### Which thickness of a film with (100) faces gives Mg2AlAgS4 (I-42m) the ionisation energy I want

At which thickness of a film with (100) faces does the ionisation energy of Mg2AlAgS4 (I-42m) reach 6.990 eV, within 0.003 eV? I answered this with HSE12s calculations in the unnamed plane-wave code. I used structures that had already been relaxed with HSE06. I have 5.7, 8.5, 11.3 and 14.2 Å to choose from when setting up runs, and nothing in between.

Starting at 5.7 Å, I get 6.825 eV. The next run uses 8.5 Å and gives 6.971 eV. I chose it because the first run, made at the extreme setting, gave a result that was too low, so only settings on one side were left. Still short of the target in the same direction. At 14.2 Å the result is 6.992 eV. The target of 6.990 eV is met within the tolerance, and the search stops.